The task is to find a crystal among 12 films with (111) faces whose ionisation energy is 3.362 eV. A deviation of 0.200 eV is allowed. We calculate one candidate after another with r2SCAN in VASP. The table below lists the band gap of each candidate from earlier calculations.

```
candidate,crystal structure,film,band gap (eV)
Mg2Sn(111),antifluorite,11.8 Å,0.48
Cs2SeBr6(111),Fm-3m,18.5 Å,2.20
C(111),diamond,"16.5 Å, H-capped",3.02
Cs2SnCl6(111),Fm-3m,11.9 Å,3.37
Rb2SnBr6(111),Fm-3m,18.4 Å,1.83
Li2O(111),antifluorite,5.3 Å,3.33
Rb2PdCl6(111),Fm-3m,17.1 Å,1.55
Ag2O(111),Pn-3m,5.6 Å,0.84
Cs2PtI6(111),Fm-3m,13.0 Å,0.98
BaCl2(111),fluorite,4.2 Å,5.89
MoO2(111),–,"8 Å, O at the surface",1.09
CaCl2(111),fluorite,3.8 Å,5.69
```

Among films with (111) faces, a larger band gap mostly goes with a higher ionisation energy. This is known from earlier results. It guides the choice of candidates. First comes Ag2O(111). The calculated ionisation energy is 5.402 eV. We are above the target. Next is Mg2Sn(111), with a smaller band gap of 0.48 eV. Its result is 3.460 eV. The tolerance is met. We have found the crystal we were looking for.